This section looks for a band gap of 2.109 eV among 11 crystals that contain zinc, with a tolerance of 0.200 eV. Calculations use PBE in GPAW and are done one by one.

Earlier calculations provide the formation energy for all candidates. They are listed here.

```
candidate,structure,formation energy (eV/atom)
ZrZnO3,C2/m,-2.58
ZnCd2Ag4Pd,R-3m,-0.08
Zn2CdSe2S,I-4m2,-0.69
MgZnAl4O8,F-43m,-2.76
ZnTl2ICl3,P2_1,-1.04
MgZnSi2O6,Pmc2_1,-2.25
LiMg2Zn,Heusler,-0.14
MgZnGe2O6,Pmc2_1,-1.73
YZn,CsCl type,-0.36
ZnSn5Se5S,Pm,-0.43
ZnCdSi,P-6m2,0.28
```

Earlier results for crystals that contain zinc show that those with a higher formation energy mostly have a smaller band gap. This guides the choice.

We start with YZn, which gives 0.000 eV. This is too low. A crystal with a lower formation energy is next: MgZnGe2O6, with -1.73 eV/atom. It gives 2.212 eV. This meets the target of 2.109 eV. The search ends here.